Identifying a crystal with a given Debye temperature among crystals that contain palladium

Which of 12 crystals that contain palladium has a Debye temperature of 298 K (tolerance 10 K)? Candidates are evaluated sequentially with PET-OMAD-S in UPET 0.3.1. The mean nearest-neighbour distance of the candidates, known from previous calculations, is listed below.

| candidate | structure | mean nearest-neighbour distance (Å) |
|---|---|---|
| K2PdBr4 | P4/mmm | 2.703 |
| Cu3Au4PdSn4 | C2/m | 2.674 |
| Na2Pd3Se4 | Fddd | 2.597 |
| SrPd5 | P6/mmm | 2.743 |
| Pd3Si2 | P-3m1 | 2.477 |
| InPd2P | Pmn2_1 | 2.499 |
| InAuPd2 | P-3m1 | 2.739 |
| CoPdO2 | R-3m | 1.908 |
| BaPdTe | I4_1md | 2.957 |
| TiPdSi2 | Pmn2_1 | 2.537 |
| SrZnPdSi2 | I-4m2 | 2.606 |
| PdPt3Si4 | Pm | 2.420 |

The selection is guided by earlier results for crystals that contain palladium: in these, the Debye temperature mostly falls as the mean nearest-neighbour distance rises. The first candidate, SrZnPdSi2, gives a Debye temperature of 375 K. Since the result is too high, the next candidate has a larger mean nearest-neighbour distance. SrPd5, with 2.743 Å, gives 304 K. This is the crystal that was sought, and the search ends.